Below, the pressure is varied for In2Ge2O7 (C2/m) until its density lies within 0.020 g/cm³ of 5.844 g/cm³. The calculations were done in SevenNet 0.13.0 with SevenNet-l3i5. Results can be looked up for the settings 0, 2.5, 5, 7.5 and 10 GPa, but not for any intermediate setting.

Starting at 0 GPa, we obtain 5.449 g/cm³. Given that the value is too low and that pressure raises the density, the appropriate next setting is 2.5 GPa. It yields 5.553 g/cm³. Drawing a straight line through the last two results, we expect the target at about 9.5 GPa. The run at 10 GPa, the nearest setting we can use, gives 5.851 g/cm³. This meets the target within the tolerance. In total the search took three runs.